Which of 10 crystals of two elements has a mean nearest-neighbour distance of 2.6809 Å, within 0.0200 Å? I calculate the mean nearest-neighbour distance one candidate at a time with PET-MAD-S 1.6 in UPET. Known values of the mean atomic mass for the candidates:

```
candidate         mean atomic mass (u)
ScB2 (P6/mmm)                     22.2
Cs3Bi (P6_3/mmc)                 151.9
InCu2 (P6_3/mmc)                  80.6
WGe2 (I4/mmm)                    109.7
TeS2 (P4_32_12)                   63.9
ZnCu (CsCl type)                  64.5
MoAs (I4_1md)                     85.4
Cu2S (Pn-3m)                      53.1
InN (wurtzite)                    64.4
LiCl (rock salt)                  21.2
```

Earlier results for crystals of two elements show that those with a higher mean atomic mass mostly have a larger mean nearest-neighbour distance. I use this to guide the choice.

The first candidate is TeS2, and its mean nearest-neighbour distance comes out as 2.4081 Å.

Too low. I pick MoAs, with a higher mean atomic mass of 85.4 u, and get 2.5496 Å.

A linear estimate places the target at about 105.4 u in mean atomic mass. Among the remaining crystals, WGe2 (109.7 u) is nearest. Its result is 2.6750 Å.

This is the crystal I was looking for, so the search ends here.